I now ask what pressure brings the change in volume per atom of Zn5CdO6 (P3m1) to -10.214 %, allowing a tolerance of 0.300 %. To find out, I carried out a series of PBE calculations in VASP 6.6.1. The available data are limited to the settings 4, 8, 12 and 16 GPa.

At 12 GPa, the starting point, the result is -8.005 %.

This is too high. Since one run does not tell me in which direction to move, I made a second run at 16 GPa, which gives -10.047 %. That is close enough to -10.214 %, and the search is complete.